My aim was to find a crystal among 12 crystals that contain indium with a formation energy of −0.406 eV/atom, allowing a deviation of 0.020 eV/atom. Each candidate was calculated separately with PET-OMAD-S in UPET 0.3.1. The candidates and their known mean atomic mass are given in the following table.

| candidate | mean atomic mass (u) |
|---|---|
| AlGa2In3P6 (Cm) | 58.1 |
| GaInSe2 (R-3m) | 85.6 |
| In2AsP (Imma) | 83.9 |
| Al3Ga2In2Sb7 (I-4m2) | 93.0 |
| Al2In2SbP3 (Amm2) | 62.3 |
| YScInN3 (Imm2) | 48.5 |
| Ga2In2AsN3 (Fmm2) | 60.8 |
| In4Ag3 (I4/mmm) | 111.8 |
| In5Sb4P (R3m) | 109.2 |
| In3Sb3As2P4 (Cm) | 82.0 |
| AlIn2As2P (Cm) | 72.9 |
| AlIn4Sb4P (P4mm) | 100.4 |

For crystals that contain indium, earlier results suggest that the formation energy is mostly higher when the mean atomic mass is higher. I used this rule to pick candidates. The first candidate I calculated was In4Ag3, and its formation energy came out as 0.009 eV/atom. This was too high, so I chose a crystal with a lower mean atomic mass next: GaInSe2, whose mean atomic mass is 85.6 u. It gave −0.406 eV/atom. This crystal is the one I was looking for, so the search ended there.